In this exercise I search 15 crystals that contain sulfur for an effective hole mass of 0.276 mₑ, within 0.050 mₑ, calculating one candidate at a time with SCAN in VASP. The crystal structures come from an earlier relaxation with PBE. Before starting, I list the band gap of the candidates, which earlier calculations have already provided.

| candidate | band gap (eV) |
|---|---|
| AgAsS2 (R-3m) | 0.442 |
| AlInS3 (R3c) | 1.963 |
| Mg4ZnTe3S2 (R3m) | 1.738 |
| CaMgSO (Pmmm) | 0.904 |
| Hf4SN4O (Cm) | 3.371 |
| Li2ZnSnS4 (Pmn2_1) | 2.200 |
| MgPb2SeS2 (Immm) | 0.772 |
| Pb5Te4S (I4/mmm) | 0.620 |
| ZnCdSeS (Cm) | 1.399 |
| AlAgSeS (Cc) | 1.911 |
| Ge4SnTe4S (R3m) | 0.625 |
| HfTiS4 (Pc) | 0.604 |
| Li2ZnSnS4 (I-4) | 2.518 |
| Bi2S3 (Pnma) | 1.526 |
| CdPbTeS (R3m) | 0.475 |

To pick candidates, I rely on what earlier results show for crystals that contain sulfur: those with a larger band gap mostly have a larger effective hole mass.

Starting with ZnCdSeS, I find 0.364 mₑ. I need a lower value, so I go to a crystal with a smaller band gap. For MgPb2SeS2, with 0.772 eV, I get 0.248 mₑ. This is the crystal I was looking for, so the search ends after two runs.